### Crystals of three elements: a search by minimum direct gap

The task is to find, among 13 crystals of three elements, a crystal whose minimum direct gap is 0.7 eV within 0.1 eV. I run rSCAN in VASP for one candidate after another.

Here is the mean nearest-neighbour distance of each candidate, as known from previous calculations.

| candidate | structure | mean nearest-neighbour distance (Å) |
|---|---|---|
| Zn2TeS | P3m1 | 2.4151 |
| RbTaN2 | R-3m | 2.3206 |
| AlGa2N3 | Imm2 | 1.9050 |
| SrZrO3 | cubic perovskite | 2.2439 |
| LaScO3 | P3m1 | 2.1906 |
| Na2Cd3Te4 | P-43m | 2.9191 |
| Al3GaP4 | P-43m | 2.3650 |
| K2PdO2 | Immm | 2.2707 |
| LiMgP | half-Heusler | 2.5859 |
| Si2SnO6 | C2 | 1.6502 |
| Ga3As2P | P3m1 | 2.4055 |
| SrTiO3 | P4/mbm | 2.1157 |
| Sc3GaN4 | Pmmm | 2.1969 |

For crystals of three elements, a larger mean nearest-neighbour distance has mostly gone with a smaller minimum direct gap in earlier results, and this guides my choice. I start with Ga3As2P. The calculation gives 1.2 eV. The result is above the target. I therefore choose Zn2TeS, with a larger mean nearest-neighbour distance of 2.4151 Å, and get 0.7 eV. So this crystal is the one I wanted, and I stop here.